We sought the share of In replaced by Al at which the band gap of Ga2In6Te3Se5 (Pm) reaches 0.853 eV, within 0.010 eV, using PBE+D3(BJ) calculations in GPAW. Runs are available at 16.7, 66.7, 83.3 and 100 % and at no other settings.

Starting at 16.7 %, we obtain 0.313 eV. Since the first run was made at an extreme setting and the value obtained was too low, the remaining settings all lie on one side. Of these, 66.7 % is the next, and it gives 0.790 eV. The last step went in the right direction but not far enough, so the next run was made further on, at 83.3 %. It gives 0.853 eV. This meets the target within the tolerance, and the search is therefore complete.